The question is which share of Ge replaced by Si brings the mean nearest-neighbour distance of ZnGeP2 (P-4m2) to 2.3105 Å, within 0.0020 Å. Calculations with r2SCAN in the unnamed plane-wave code answer it. Runs are possible only at 0, 33.3, 66.7 and 100 %.

First setting: 0 %. Result: 2.3405 Å. The first setting lay at the edge of the range. The resulting value was too high. The search could only continue in one direction. It continued with 33.3 %. The value there is 2.3114 Å. This run, at 33.3 %, hits the target with 2.3114 Å.